The aim is the biaxial strain in the (001) plane at which CoSi2 (fluorite) has a mean nearest-neighbour distance of 2.3430 Å (tolerance 0.0020 Å). Runs were done with PBE in VASP. There are no runs outside -3, -1.5, 0, +1.5 and +3 %, so intermediate settings cannot be checked.

I began at -3 % and got 2.3074 Å.

Current result: too low. Stretching a crystal usually moves its atoms apart, so the correction points one way, and -1.5 % is the next run. It gives 2.3124 Å.

That step went the right way but not far enough, so next is 0 %: 2.3199 Å.

A straight-line estimate through the last two runs gives about +4.6 %. Running the nearest setting, +3 %, yields 2.3423 Å.

That is within the tolerance of the target, so the search stops here after four runs.